### Biaxial strain in the (001) plane needed to reach a target minimum optical phonon frequency in TaNb2VN4 (Pmm2)

We look for the biaxial strain in the (001) plane at which the minimum optical phonon frequency of TaNb2VN4 (Pmm2) equals 177.2 cm⁻¹, allowing a tolerance of 0.7 cm⁻¹. The answer comes from calculations with PET-OMAD-S+D3(BJ) in UPET 0.3.1. The data set covers the settings 0, +1, +2 and +3 % and no others.

We begin at +1 %, where the calculation gives 172.7 cm⁻¹.

The value is below the target. One run alone does not show the direction, so we try 0 % next and obtain 176.8 cm⁻¹.

This is close enough to 177.2 cm⁻¹ to stop, after two runs in total.